Using Quantum ESPRESSO with LDA, maximum zone-centre phonon frequency without LO shift is calculated candidate by candidate to find which of 14 crystals of space group P-6m2 reaches 225.6 cm⁻¹ within 30.0 cm⁻¹.

Earlier calculations give the volume per atom of each candidate, as listed below.

```
candidate  volume per atom (Å³)
YAlN2                      13.5
ZrMoN2                     10.5
CsBa2PBr2                  36.6
BN                          8.6
Ca2TeS                     31.9
GaBAsN                     15.4
HfTiN2                     10.1
ZrHfN2                     11.4
InAlN2                     12.2
ScAlN2                     11.3
BAs                        17.7
GaAlN2                     10.2
MoTeSe                     21.6
CsBa2PI2                   40.5
```

The choice of candidates relies on a trend from earlier results for crystals of space group P-6m2: a larger volume per atom mostly goes with a lower maximum zone-centre phonon frequency without LO shift.

For ScAlN2, the first candidate, the calculated maximum zone-centre phonon frequency without LO shift is 686.6 cm⁻¹. Next is Ca2TeS, whose volume per atom of 31.9 Å³ is larger. Its result is 260.9 cm⁻¹. Next comes CsBa2PBr2, whose volume per atom of 36.6 Å³ is closest to the linear estimate of 33.6 Å³. Its result is 241.0 cm⁻¹. With this, the crystal sought is found after three runs.